Target: strain normal to the plane of In2CuSnO6 (P-6m2) at 0.6 % ± 0.1 %. Variable: biaxial strain in the (0001) plane. Method CHGNet 0.3.0, program the chgnet package. Runs are available only at -1, -0.5, +0.5 and +1 %.

At +0.5 %: -0.6 %. -1 % was chosen next because a crystal that is stretched in a plane usually gets thinner across it and the value so far is too low. It gives 1.1 %. Estimate by straight line: -0.56 %. Next run at -0.5 %: 0.6 %. At -0.5 %: 0.6 %. Meets 0.6 %. Search closed after three runs.

For reference, the runs in the order performed:

```json
[
  {"strain (%)": 0.5, "normal strain (%)": -0.6},
  {"strain (%)": -1, "normal strain (%)": 1.1},
  {"strain (%)": -0.5, "normal strain (%)": 0.6}
]
```